Finding the thickness of a film with (0001) faces that gives Sr3AlN3 (P6_3/m) a target minimum direct gap

Which thickness of a film with (0001) faces brings the minimum direct gap of Sr3AlN3 (P6_3/m) to 0.590 eV, within 0.009 eV? The answer is sought with PBEsol in VASP 6.6.1. Calculations are available only at the following settings: 5.3, 8, 10.7 and 13.3 Å.

A first calculation at 5.3 Å yields 0.750 eV.

Starting at an extreme setting gave a value above the target. The remaining candidates therefore all lie on one side, and 8 Å is tried next. The result is 0.627 eV.

The last step went the right way but not far enough, so 13.3 Å comes next. It gives 0.561 eV.

With the target between the values at 8 Å and 13.3 Å, the setting 10.7 Å is tried. It yields 0.592 eV.

The result is close enough to the target of 0.590 eV, and the search stops here.